The question is simple: for which biaxial strain in the (001) plane does the band gap of RbCl (rock salt) come to 4.69 eV, within a margin of 0.02 eV? Calculations with LDA in PySCF 2.15.1 supply the answer. Before any of these values were calculated, the structures were relaxed using PBEsol. The choice is limited, as the calculations can be carried out only at -3, -1.5, 0, +1.5 and +3 %.

The first run, at 0 %, gives 4.56 eV. The result lies below the target. To learn which way to move, we need a second point, so the next run is at +1.5 %. It comes out at 4.47 eV.

A linear estimate from the last two runs points to roughly -2.2 %, so the next run is at -1.5 %, the nearest available, giving 4.63 eV. On a straight line through the last two points, the target falls at about -2.6 %. The closest setting we can use is -3 %, and it yields 4.69 eV. The result is within the tolerance, so the search finishes after four runs.